The biaxial strain in the (0001) plane is sought at which ZnO (wurtzite) has a minimum optical phonon frequency of 90.0 cm⁻¹, within 0.8 cm⁻¹, using calculations with PBEsol in VASP. Calculations are available only at -2.4, -1.6, -0.8 and 0 %.

Starting at -2.4 %, the result is 78.2 cm⁻¹. The first run, at the extreme end of the available settings, gives a value below the target, so only the settings on one side remain. The next is -1.6 %, which gives 84.7 cm⁻¹. A straight line through the last two runs reaches the target at about -0.95 %. The nearest available setting, -0.8 %, gives 90.5 cm⁻¹. With this value inside the tolerance, no further runs are needed.